### Selection of a candidate from crystals that contain aluminium on the basis of shear modulus

We sought, among 16 crystals that contain aluminium, a crystal with a shear modulus of 34 GPa, within 4 GPa. The shear modulus was calculated for one candidate at a time with PET-OMat-S in UPET. For reference, the values of formation energy obtained in earlier calculations are summarised below for all candidates.

```
candidate,structure,formation energy (eV/atom)
Al3PN2,Cmc2_1,-1.05
Li2AlGaTeSe3,P1,-0.92
Al3In2As3P2,R3m,-0.39
TaAl2Ni,I4/mmm,-0.10
ScAlGa6N8,C2/m,-0.41
Mn2Al4NiAg,Pmmm,-0.29
Al5Ni4Pt,P4/mmm,-0.71
AlGa3In2Sb6,Cm,-0.11
TiAl6Mo,C2/m,-0.36
Sc2AlGaN4,Cm,-1.23
Ti5Al10Co,P4mm,-0.41
Al8Ge5B,R-3m,0.20
ScAlCdCu,F-43m,-0.20
Al4NiCuIr2,Cmmm,-0.68
AlGaNi2,Heusler,-0.51
Al5Cu5Ru2,R3,-0.20
```

The choice of the next candidate draws on earlier results for crystals that contain aluminium, in which a higher formation energy was mostly accompanied by a lower shear modulus.

We began with TaAl2Ni, obtaining a shear modulus of 27 GPa. The value lies below the target. The next candidate, ScAlCdCu, has a lower formation energy of −0.20 eV/atom and yields 34 GPa. The search thus ends with this crystal, whose value agrees with the target of 34 GPa within the tolerance.